### Selection from crystals that contain oxygen by longitudinal speed of sound

The search covers 11 crystals that contain oxygen, with the aim of finding a longitudinal speed of sound of 6.025 km/s (tolerance 0.100 km/s). Candidates were calculated one after another with r2SCAN in the unnamed code. Earlier calculations give the following values of the volume per atom for the candidates.

| candidate | structure | volume per atom (Å³) |
|---|---|---|
| TcO3 | ReO3 type | 13.00 |
| AgNbO3 | Fd-3m | 14.12 |
| ZrTiPb2O6 | Cm | 13.81 |
| LuAlGa2O6 | R3 | 10.14 |
| BaSrO2 | P-6m2 | 18.69 |
| KLaHfO4 | P4/nmm | 15.73 |
| ScAlCu2O4 | P-3m1 | 11.31 |
| LaNbSiGeO8 | I-4m2 | 12.24 |
| ZrAl2O5 | Cmcm | 11.15 |
| ZnCdO2 | P3m1 | 13.91 |
| BaMg2Hg3O6 | C2/m | 16.03 |

For crystals that contain oxygen, earlier results indicate that the longitudinal speed of sound tends to be lower when the volume per atom is larger. This was used to select the next candidate.

For ZrAl2O5, the first candidate, the calculated longitudinal speed of sound is 8.083 km/s.

To lower the result, a candidate with a larger volume per atom was selected: AgNbO3, with 14.12 Å³. It gives 6.044 km/s.

This crystal is the one sought, and the search ends after two runs.